Tuning the mean nearest-neighbour distance of Al5Sb3As2 (I-4m2) by biaxial strain in the (001) plane

For Al5Sb3As2 (I-4m2), the biaxial strain in the (001) plane that gives a mean nearest-neighbour distance of 2.5699 Å, within 0.0007 Å, is sought with PBE+D3(BJ) calculations in CP2K. Only the settings 0, +0.5, +1 and +1.5 % are available for runs.

The search starts at 0 % and gets 2.5610 Å. The value so far is too low. Since stretching a crystal usually moves its atoms apart, the next run uses +1 %, which gives 2.5701 Å.

That is close enough to 2.5699 Å, within tolerance, so no further run is made. By interpolation, about +0.978 % would give exactly 2.5699 Å.